### Ag2O3 (Fdd2): adjusting the share of Ag replaced by In to obtain a set distance to the site's neighbours

I wanted to know at which share of Ag replaced by In the distance to the site's neighbours of Ag2O3 (Fdd2) would come to 2.206 Å, within 0.009 Å. This was worked out with r2SCAN calculations in the unnamed plane-wave code. The only settings at which runs could be carried out were 0, 8.33, 12.5 and 25 %.

A first run was made at 12.5 %. It gave 2.154 Å. The value was below the target. Since one run could not show the direction, a second run was made at 25 %, which gave 2.202 Å. This was close enough to 2.206 Å: 25 % gave 2.202 Å, and the search was finished after two runs.